Among 9 crystals that contain bromine, the search looks for a density of 4.608 g/cm³, within 0.070 g/cm³. Each candidate is calculated in turn with PBE in VASP 6.6.1. The candidates and their known mean atomic masses:

\begin{tabular}{lrr}
\hline
candidate & structure & mean atomic mass (u) \\
\hline
BaBr & Pmmm & 108.6 \\
NaTiBr3 & cubic perovskite & 62.1 \\
KLiBr2 & R-3m & 51.5 \\
Os3Br & Cu3Au type & 162.6 \\
SnBrCl3 & R3m & 61.0 \\
Mg3ScBr3 & Pm-3m & 51.1 \\
Ti3CuBr & P4/mmm & 57.4 \\
RuBr4 & Pm-3m & 84.1 \\
SbSeBr3 & P-6m2 & 88.1 \\
\hline
\end{tabular}

Earlier results show a pattern for crystals that contain bromine. Those with a higher mean atomic mass mostly also have a higher density, which guides the next pick.

The first candidate is KLiBr2. Its density comes out at 2.991 g/cm³.

That is too low, so a crystal with a higher mean atomic mass is next: NaTiBr3, at 62.1 u. It gives 3.463 g/cm³.

Joining the last two results by a straight line points to a mean atomic mass of about 87.8 u. Among the rest, SbSeBr3, at 88.1 u, is closest. Its result is 4.647 g/cm³.

With this result the search is complete: this crystal meets 4.608 g/cm³.